At which pressure does the band gap of WGeO5 (I4mm) come to 3.618 eV, within 0.009 eV? Calculations with GLLB-SC in GPAW answer this. The structures used here come from an earlier relaxation with PBE. Runs are available only at the following settings: 0, 2, 4 and 8 GPa.

At 8 GPa, the starting point, the result is 3.798 eV. Since the first value, taken at one end of the available settings, was too high, the remaining candidates all lie on a single side. Next comes 2 GPa, and it gives 3.674 eV. A linear estimate based on the last two runs suggests -0.7 GPa. Since 0 GPa is the nearest setting available, that is where the next run goes. It gives 3.624 eV. This meets the target: 0 GPa, with 3.624 eV.